This part concerns Al3AsP2 (P3m1). Using SevenNet-l3i5 calculations in SevenNet 0.13.0, I search for the thickness of a film with (11-20) faces at which its mean nearest-neighbour distance is 2.3722 Å, give or take 0.0010 Å. I can only run calculations at the following settings: 3.9, 5.9, 7.8 and 9.8 Å.

I started at 5.9 Å, which gives 2.3661 Å. The result lies below the target. To find out which way to go, I added a run at 3.9 Å, with a result of 2.3422 Å. The last step went the wrong way, so I went to 9.8 Å on the other side. It gives 2.3716 Å. This result lies within the tolerance, and I ended the search at this point.